The target is a band gap of 0.387 eV for Si7Ge (Pmm2), with a tolerance of 0.010 eV. Runs with AM05 in VASP are made at different values of the shear strain between [100] and [010] until it is met. No settings other than 0, +1.5, +3 and +4.5 % can be run.

The initial run is made at +4.5 % and gives 0.145 eV. The first run used an extreme setting, and its value was too low. Only settings on one side therefore remain. The next run uses +3 %. It gives 0.262 eV.

A straight line through the last two runs reaches the target at about +1.4 %. The nearest available setting is +1.5 %, which gives 0.382 eV. This meets the target of 0.387 eV within the tolerance. Three runs were needed in total.